At which biaxial strain in its plane does the band gap of As2Se3 (single layer) come to 2.197 eV, to within 0.010 eV? Calculations with HSE06@PBE in GPAW are used to answer this. The structural parameters on which these values rest were obtained in an earlier relaxation with PBEsol. Calculations are available only at the following settings: 0, +0.8, +1.6 and +2.4 %.

The first run, at +2.4 %, gives 2.330 eV.

At the extreme setting used first, the value was too high. This leaves only the settings on one side to be tried. The run at +0.8 % gives 2.193 eV.

This lies within the tolerance around the target of 2.197 eV, and the search ends after two runs.

If the runs are interpolated, a value of precisely 2.197 eV corresponds to a setting of approximately +0.847 %.